Volume per atom of HfB2 (P6/mmm) as a function of biaxial strain in the (0001) plane

The aim of this series of runs is to find the biaxial strain in the (0001) plane at which the volume per atom of HfB2 (P6/mmm) reaches 9.94 Å³, within 0.02 Å³. Each run is a PBEsol calculation in VASP. Because runs are possible only at 0, +0.8, +1.6 and +2.4 %, any setting outside this list lies beyond what the data set can address.

Starting at 0 %, the value obtained is 9.73 Å³. The result up to here was too low. Given that stretching a crystal usually gives it more volume, the appropriate next setting was +0.8 %, and it gave 9.84 Å³.

A straight line through the last two runs reaches the target at about +1.53 %. The nearest available setting is +1.6 %, and the run there gives 9.95 Å³. This is within the tolerance of the target, so the search ended here after three runs.